For 14 crystals that contain indium, the minimum direct gap is calculated successively with TASK in VASP 6.6.1 until one is found with a value of 0.6 eV, within 0.1 eV. Structural relaxation preceded these calculations and was performed with r2SCAN. The table below gives the mean atomic mass, known in advance, for every candidate.

\begin{tabular}{lrr}
\hline
candidate & structure & mean atomic mass (u) \\
\hline
Ga2InP3 & Imm2 & 57.9 \\
GaIn4Sb2P3 & Imm2 & 86.5 \\
MgInAsSe & R3m & 73.3 \\
Sc2Al2InN5 & C2/m & 32.9 \\
AlGa4In3P8 & Pm & 56.1 \\
Al2InAsP2 & Cm & 50.9 \\
GaIn2As2P & I-4m2 & 80.0 \\
GaIn5BiP5 & Pmm2 & 84.0 \\
GaInP2 & P-4m2 & 61.6 \\
Al3InPN3 & Pm & 33.6 \\
MgGaInO4 & Imma & 39.0 \\
AlGa2InSb4 & P3m1 & 96.0 \\
Y2Sc2InN5 & C2/m & 45.3 \\
CaInAsSe & R3m & 77.2 \\
\hline
\end{tabular}

Earlier results for crystals that contain indium show that those with a higher mean atomic mass mostly have a smaller minimum direct gap, and this tendency guides the choice of candidates. The initial candidate, CaInAsSe, gives a value of 1.3 eV. Because this value is above the target, the next calculation concerns GaIn4Sb2P3, whose mean atomic mass is higher, at 86.5 u. It returns 0.6 eV. This crystal is therefore the one sought, and the search concludes.